The aim is to find the pressure at which the band gap of Rb2SnBr6 (Fm-3m) comes to 0.78 eV, within 0.02 eV. Calculations with PBEsol in Quantum ESPRESSO are used for this. The runs are restricted to the settings 0, 1, 2, 3 and 4 GPa. Intermediate values cannot be computed.

The first run, at 0 GPa, gives 1.10 eV. Since the first run was made at an extreme setting and returned a value that was too high, the search can continue in one direction only. The next run used 1 GPa and gave 0.93 eV. By a linear estimate from the last two runs, the target lies near 1.9 GPa. The closest available setting, 2 GPa, gives 0.82 eV. The last step went the right way but not far enough, so the next run is at 3 GPa. It gives 0.73 eV. No setting meets the tolerance. The target of 0.78 eV lies between the results for 2 GPa and 3 GPa, which are neighbouring settings, but neither result is close enough. The closer of the two is 2 GPa, with 0.82 eV. A straight line between the two results reaches the target at about 2.4 GPa.